The target is a maximum zone-centre phonon frequency without LO shift of 203.69 cm⁻¹ (within 2.00 cm⁻¹) for Ga3InSb4 (R3m). Calculations with PBE in the unnamed plane-wave code locate the required pressure. Runs are available at 0, 2, 4 and 8 GPa and at no intermediate values.

We start at 4 GPa and obtain 226.71 cm⁻¹.
The value exceeds the target. Since a single run gives no direction, we try 8 GPa next, obtaining 242.53 cm⁻¹.
A straight line through the last two runs reaches the target near −1.8 GPa. The nearest available setting, 0 GPa, gives 202.67 cm⁻¹.
This lies within the tolerance of the target, so the search ends after three runs.